### Finding the share of S replaced by Se that gives LiSbS2 (P2_1/m) the wanted lattice parameter b

At what share of S replaced by Se does the lattice parameter b of LiSbS2 (P2_1/m) come to 5.6678 Å (within 0.0100 Å)? To find out, we ran PBE calculations in the unnamed plane-wave code. The available settings are 0, 25, 50, 75 and 100 %, and no others can be run.

We start at 50 % and get 5.6426 Å. The value is too low, but one run does not show the direction. We try 100 % next and get 5.7482 Å.

The target lies between the results at 50 % and 100 %, so we try 75 %, which lies between them. It gives 5.6673 Å. That lands within the tolerance, so we are done after three runs. An interpolation between the runs puts exactly 5.6678 Å at roughly 75.2 %.